Screening crystals of space group I4/mcm for a target volume per atom

Among 12 crystals of space group I4/mcm, I look for one with a volume per atom of 21.88 Å³, within 0.60 Å³, calculating one candidate at a time with rev-vdW-DF2 in CP2K.

I start from the known mean atomic mass of the candidates, listed here.

```
candidate  mean atomic mass (u)
TlS                         118
HfV4Si3                      58
WSb2                        142
TlSe                        142
SrTiO3                       37
WBi2                        201
WP2                          82
TiV4Si3                      42
SiO2                         20
NbV4Si3                      48
WAs2                        111
InSe                         97
```

I let earlier results for crystals of space group I4/mcm guide the choice. In those, the volume per atom is mostly larger where the mean atomic mass is higher.

I start with WAs2, which gives 17.17 Å³. The result falls short, so a crystal with a higher mean atomic mass comes next. For WSb2 (142 u) I get 21.91 Å³. WSb2 comes out at 21.91 Å³, close enough to 21.88 Å³, after two runs.